# Ta3VO10 (Pm): setting lattice parameter b by share of O replaced by F

At which share of O replaced by F does Ta3VO10 (Pm) reach a lattice parameter b of 3.9117 Å, within 0.0060 Å? Runs with MACE-MPA-0 in MACE 0.3.16 answer this. Only 0, 2.5, 5 and 10 % are open for calculation.

Starting at 10 %: 3.9699 Å.

Run one sat at the edge of the available settings and came out too high. With one side left to search, 5 % is next. Result: 3.9077 Å.

Close enough to the target of 3.9117 Å. Search finished.